## The lattice parameter a of VGaO4 (Cmmm) as a function of pressure

At which pressure does the lattice parameter a of VGaO4 (Cmmm) come to 6.2766 Å, within 0.0060 Å? We answer this with PBE calculations in VASP. Runs are available at 0, 5, 10 and 15 GPa and at no other setting.

The search begins at 0 GPa, which gives 6.3636 Å.

It is known that pressure usually shortens the lattice parameters. As the present result is too high, the search continues with 5 GPa and finds 6.3160 Å.

The linear estimate from the last two runs points to about 9.1 GPa, so we run at 10 GPa, the closest available setting. It yields 6.2741 Å.

The value is close enough to the target, so the search concludes after three runs.